This workflow looks for the biaxial strain in the (10-10) plane that brings the mean nearest-neighbour distance of Al11InO17 (P6_3/mmc) to 1.8568 Å, allowing a deviation of 0.0009 Å, and answers the question with PET-OMat-S calculations in UPET. Runs are possible only at the following settings: -1, 0, +1 and +2 %.

The search begins at 0 %, where the calculation gives 1.8465 Å. The value obtained so far is too low. Because stretching a crystal usually moves its atoms apart, the search moves to +2 %, which gives 1.8572 Å.

Since the result falls inside the tolerance, the search is complete after two runs. An interpolation between the calculated points places the exact value of 1.8568 Å at about +1.93 %.